The task is to find which of 16 crystals that contain cadmium has a maximum zone-centre phonon frequency without LO shift of 563.6 cm⁻¹, within 20.0 cm⁻¹. The maximum zone-centre phonon frequency without LO shift is calculated for one candidate at a time with PBE in Quantum ESPRESSO 7.5.

Values of bulk modulus for each candidate, from earlier calculations, are listed below.

```
candidate    structure  bulk modulus (GPa)
ZnCdSeS           Pmm2               55.47
MnCdS2          Pmn2_1               56.46
BeCdSeS           P3m1               56.77
CdTe         rock salt               47.18
Cd6Te5Se          P31m               36.59
Cd2TeSe            R3m               39.78
Sc2CdS4            I-4               23.59
RbScCdN2         P-4m2               44.94
MgZn2CdO4         Amm2              105.28
CaZnCdS3          P3m1               49.26
Zn2Cd2TeSe3       Pmm2               47.14
AlInCdO4           R3m              144.08
BeCdSi2P4          I-4               82.55
In2CdO4         spinel              127.67
ZnCdHgS3          P3m1               55.41
HfAl2CdO6        P-3m1              172.20
```

The selection uses a trend from earlier results for crystals that contain cadmium: where the bulk modulus is higher, the maximum zone-centre phonon frequency without LO shift is mostly higher.

The search starts with BeCdSeS, which gives 504.6 cm⁻¹. Too low. Moving to a higher bulk modulus, the next run is MgZn2CdO4 (bulk modulus 105.28 GPa), with a result of 555.2 cm⁻¹. This meets the target of 563.6 cm⁻¹, so the search ends with this crystal after two runs.